Using PBEsol in SIESTA 5.4.2, we work through 12 crystals of space group Cmmm, one at a time, in search of a formation energy of 0.373 eV/atom within 0.090 eV/atom.

The mean atomic mass of each candidate is already known and appears in the following table.

```
candidate,mean atomic mass (u)
ZrPb2O,130.4
ScSbO4,38.5
ZrSn2O,86.2
ZrGe2O,63.1
TiPbS4,63.9
BaSr2Zr2SnO9,50.5
MoSO,48.0
BaCaAl8,39.3
CrPbO4,53.9
TaGa,125.3
VGaO4,30.8
Mn3Co2NiPb6,132.0
```

For crystals of space group Cmmm, earlier results link a higher mean atomic mass to a mostly higher formation energy, and the search relies on this link.

Our first calculation, for ScSbO4, gives a formation energy of −2.335 eV/atom. This is too low, so we turn to a crystal with a higher mean atomic mass: Mn3Co2NiPb6, with 132.0 u, which gives 0.371 eV/atom. The result matches the target within the tolerance, which identifies this crystal as the one sought.